The question was which of 11 crystals of four elements would reach a band gap of 3.0 eV, to within 0.1 eV. To answer it, the band gap was calculated for one candidate after another with LDA, using GPAW 26.7.0.

Earlier calculations had given the formation energy for each candidate, as shown in the following table.

| candidate | formation energy (eV/atom) |
|---|---|
| KTlTeCl6 (F-43m) | −1.2076 |
| TiPbBi2O6 (R3) | −1.9554 |
| Ba2TaSbO6 (Fm-3m) | −2.8421 |
| TaNbW2O8 (Cmmm) | −2.6362 |
| Sc2AlIn3N6 (C2/m) | −0.9520 |
| In4SbAs2P (Pm) | −0.1651 |
| Al4CoNi2Ag (P4/mmm) | −0.4858 |
| LaLuSc2O6 (P-3m1) | −3.7941 |
| Zr4CdSnC2 (P-6m2) | −0.7714 |
| Si2Ge2SnC (P3m1) | 0.2816 |
| ScSbTeSe2 (R3m) | −0.8149 |

Earlier results for crystals of four elements showed that those with a higher formation energy mostly had a smaller band gap, and this was used to guide the choice of candidates. First, Al4CoNi2Ag was calculated, giving a band gap of 0.0 eV. Since the result was below the target, I moved to a lower formation energy and took LaLuSc2O6 (−3.7941 eV/atom). This gave 3.0 eV. This matched the target of 3.0 eV, and the search was stopped.